We seek the biaxial strain in the (001) plane at which Hf3CrC2N2 (P4mm) has a strain normal to the plane of 0.301 %, within 0.040 %. The answer comes from PET-OMat-S calculations in UPET 0.3.1. Only the settings -1, -0.5, +0.5 and +1 % are available for runs.

The first run, at -0.5 %, gives 0.209 %. The current result is too low. Because a crystal that is stretched in a plane usually gets thinner across it, the search turned to -1 %, which gave 0.427 %. No setting meets the target of 0.301 %. It falls between the results for -1 % and -0.5 %, which are neighbours. Both miss the tolerance. -0.5 % comes closest, at 0.209 %. Linear interpolation places the target near -0.71 %.